This search looks for the biaxial strain in the (0001) plane that gives SiSnC2 (P3m1) a mean nearest-neighbour distance of 1.979 Å, with a tolerance of 0.001 Å. All runs use PET-OMat-S in UPET. Runs are available only at -1.5, -1, -0.5 and 0 %.

A first calculation at 0 % yields 1.986 Å.

It is known that stretching a crystal usually moves its atoms apart. The value so far being too high, −1 % was chosen next and gave 1.979 Å.

This is within the tolerance. The search ends after two runs.